This entry finds the biaxial strain in the (0001) plane at which the in-plane stress of VSn2S6 (P-3m1) reaches 1.458 GPa, within 0.300 GPa. Calculations with PBE+D3(BJ) in the unnamed plane-wave code supply each value. Runs are possible at -2, -1, +1 and +2 % only.

The initial setting is +2 %, and the result is 2.547 GPa. So far the result is too high, and more stretching needs more tensile stress. The next run therefore uses -1 % and yields -1.502 GPa. By a linear estimate from the last two runs, the target lies at about +1.2 %. At the nearest setting, +1 %, the result is 1.327 GPa. This lies within the tolerance, so the search stops here.